Question: at what share of Sb replaced by P does the Poisson's ratio of YSb (rock salt) reach 0.260, within 0.002? I answered this with PBEsol calculations in VASP. There are no runs outside 0, 25, 50, 75 and 100 %, so intermediate settings cannot be checked.

At 50 % the result is 0.243.

Below the target, and one run cannot tell which way to move. At 75 %: 0.232.

The last two runs, joined by a straight line, reach the target at roughly 11 %. At 0 %, the nearest possible setting, the result is 0.261.

That is within the tolerance of the target, so the search stops here after three runs.